This section concerns the biaxial strain in the (100) plane needed for the band gap of GaAlN2 (Cm) to reach 3.026 eV, within a tolerance of 0.010 eV. I ran PBEsol calculations in VASP 6.6.1 at successive settings. Calculations can be carried out only at the following settings: -2, -1, 0, +1 and +2 %.

The initial calculation at 0 % resulted in 2.959 eV. The result is too low, but one point cannot show the direction of change, so I added a run at −1 %. This gave 2.999 eV. A straight line through the last two runs reaches the target at about −1.7 %. The nearest available setting is −2 %, which gave 3.026 eV. The result agrees with the target within the tolerance, and the search was complete after three runs.